**Searching crystals of three elements for a crystal with the transverse speed of sound I need**

The aim is to find, among 11 crystals of three elements, a crystal whose transverse speed of sound is 2.9 km/s to within 0.1 km/s. Each candidate is calculated in turn with Stillinger-Weber using LAMMPS.

For each candidate, the volume per atom is known from previous calculations and is shown below.

| candidate | volume per atom (Å³) |
|---|---|
| Zn3CdS4 (P-43m) | 21.1 |
| Zn5Cd2Te7 (R3m) | 29.9 |
| Cd2SeS (I-42d) | 26.2 |
| Zn6Te5Se (P31m) | 27.3 |
| Zn4Te3Se (I-42m) | 26.9 |
| Zn4SeS3 (P3m1) | 20.6 |
| Zn5Cd3S8 (Pm) | 21.6 |
| ZnCd4Te5 (R3m) | 32.7 |
| ZnHg2Te3 (I2_12_12_1) | 30.0 |
| Hg3Te2Se (P3m1) | 31.8 |
| ZnCd4Se5 (Cm) | 26.6 |

For crystals of three elements, earlier results show that the transverse speed of sound is mostly lower where the volume per atom is larger, so the search follows that trend.

Starting with ZnCd4Se5, the calculation gives 2.3 km/s.

As the result lies below the target, the search continues with Zn3CdS4, where the volume per atom is smaller at 21.1 Å³, and obtains 2.9 km/s.

Since this meets the target value 2.9 km/s, the search is finished.